Goal: a maximum zone-centre phonon frequency without LO shift of 1306 cm⁻¹ for C (diamond), within 2 cm⁻¹, by adjusting the biaxial strain in the (110) plane. All runs use GFN1-xTB in tblite 0.8.0. The workflow only runs at a fixed set of settings, so I can choose among 0, +1, +2 and +3 % and no other values.

The run at 0 % comes first and gives 1320 cm⁻¹. Because the first run, at the end of the range, gave a value that was too high, I could only move in one direction. I chose +2 % and obtained 1300 cm⁻¹. Drawing a straight line through the last two points, I expect the target at about +1.4 %. The run at +1 %, the nearest setting, gives 1310 cm⁻¹. This search found no setting within the tolerance. The target, 1306 cm⁻¹, lies between the results of the neighbours +1 % and +2 %. I keep +1 % as the closest, with 1310 cm⁻¹, and a linear estimate between the two gives about +1.4 %.